The aim is to find, among 16 crystals of two elements, one with a maximum zone-centre phonon frequency without LO shift of 273 cm⁻¹, within 20 cm⁻¹. Candidates are calculated one after the other with PET-OMAD-S in UPET. Earlier calculations give the mean nearest-neighbour distance of each candidate:

| candidate | structure | mean nearest-neighbour distance (Å) |
|---|---|---|
| ZrSe | WC type | 2.720 |
| Sr2Bi | I4/mmm | 3.408 |
| TiMo2 | I4/mmm | 2.678 |
| BaSi | Cmcm | 2.910 |
| Li2Sn | antifluorite | 2.802 |
| Si2Ge | Imm2 | 2.365 |
| MoSi2 | I4/mmm | 2.590 |
| CoN | zinc blende | 1.816 |
| NbW4 | R-3m | 2.739 |
| AlSn3 | P4/mmm | 3.111 |
| BaNa2 | P6_3/mmc | 3.765 |
| PtGe2 | Pnnm | 2.498 |
| TiH2 | I4/mmm | 1.895 |
| HfSi2 | Cmcm | 2.555 |
| Pt5Mo | P-62m | 2.728 |
| Al5Hg | P-6m2 | 2.859 |

The search is guided by earlier results for crystals of two elements, in which a larger mean nearest-neighbour distance mostly came with a lower maximum zone-centre phonon frequency without LO shift. The calculation for ZrSe comes first and yields 240 cm⁻¹. Below target, so the next candidate is TiMo2, with a smaller mean nearest-neighbour distance of 2.678 Å. It gives 275 cm⁻¹. This crystal is the one sought, and the search stops after two runs.